Calculations with PBEsol in Quantum ESPRESSO, done for one candidate at a time, are used to find which of 9 crystals that contain tin has a minimum direct gap of 1.156 eV, within 0.100 eV.

For each candidate, earlier calculations provide the formation energy:

```
candidate,structure,formation energy (eV/atom)
BaSrTiSnO6,F-43m,-2.7717
Zr2SiSnO8,Pmmm,-2.7018
SnSiO4,I4_1/amd,-2.1738
HfTiSn2O6,I4mm,-2.4612
Li8SnO6,R-3,-1.9152
Si3Ge2Sn,Imm2,0.0858
CdSnSe2,P-4m2,-0.2920
SiSn,P3m1,0.1218
Na2SnTeO6,R-3,-1.4571
```

Since earlier results for crystals that contain tin show a smaller minimum direct gap mostly where the formation energy is higher, the candidates are chosen with this in mind.

A first calculation, for Zr2SiSnO8, yields a minimum direct gap of 1.649 eV. With the value above the target, HfTiSn2O6 is tried next for its higher formation energy of -2.4612 eV/atom. The result is 2.143 eV. Against the rule of thumb, HfTiSn2O6 moved the result away from the target. Clearly the formation energy is not the only factor, and the search goes on. With the value above the target, Na2SnTeO6 is tried next for its higher formation energy of -1.4571 eV/atom. The result is 1.219 eV. This is the crystal that was looked for, and the search ends here.